This entry looks for a work function of 4.731 eV, to within 0.060 eV, among 14 films with (110) faces that contain silicon, calculating one candidate at a time with PBEsol in Quantum ESPRESSO. Mean nearest-neighbour distances for each candidate, from earlier calculations:

\begin{tabular}{lrrr}
\hline
candidate & crystal structure & film & mean nearest-neighbour distance (Å) \\
\hline
TiNbSi4(110) & F222 & 6.2 Å & 2.4389 \\
HgRu2Si(110) & P4/mmm & 6.2 Å & 2.5324 \\
SrSi2(110) & I4\_1/amd & 4.7 Å & 2.5935 \\
ZrTiSi4(110) & F222 & 4.2 Å & 2.4600 \\
ZrTiSi2Ge2(110) & F222 & 4.3 Å & 2.5431 \\
Si(110) & I4\_1/amd & 6.7 Å & 2.4322 \\
TiFe2Si(110) & Heusler & 8.0 Å & 2.3866 \\
Si4GeC(110) & P-1 & 9.2 Å & 2.0037 \\
NiIrSi2(110) & Pmm2 & 4.5 Å & 2.3281 \\
NiRuSi2(110) & P4/mmm & 4.1 Å & 2.4003 \\
CoSi2(110) & P4/mmm & 3.8 Å & 2.2831 \\
ScNbSi4(110) & F222 & 6.4 Å & 2.4680 \\
FeSi2(110) & fluorite & 5.7 Å & 2.2740 \\
HfTiSi4(110) & F222 & 4.2 Å & 2.4552 \\
\hline
\end{tabular}

Within films with (110) faces that contain silicon, earlier results mostly pair a larger mean nearest-neighbour distance with a smaller work function. The selection follows this. The search starts with NiRuSi2(110), whose work function comes out at 5.038 eV. Too high. Next is ScNbSi4(110), which has a larger mean nearest-neighbour distance (2.4680 Å), giving 4.077 eV. The linear estimate from the last two results is a mean nearest-neighbour distance of about 2.4219 Å. Of the crystals left, Si(110), at 2.4322 Å, is nearest, and it gives 4.903 eV. A linear estimate from the last two results places the target near a mean nearest-neighbour distance of 2.4397 Å. The closest remaining candidate is TiNbSi4(110) (2.4389 Å), which gives 4.237 eV. Search closed without a result. The target was 4.731 eV, and from the completed runs and the search rule the mean nearest-neighbour distance needed falls between 2.4322 Å and 2.4389 Å. For the candidates still untried, every mean nearest-neighbour distance lies outside that range. Si(110)'s result of 4.903 eV came closest.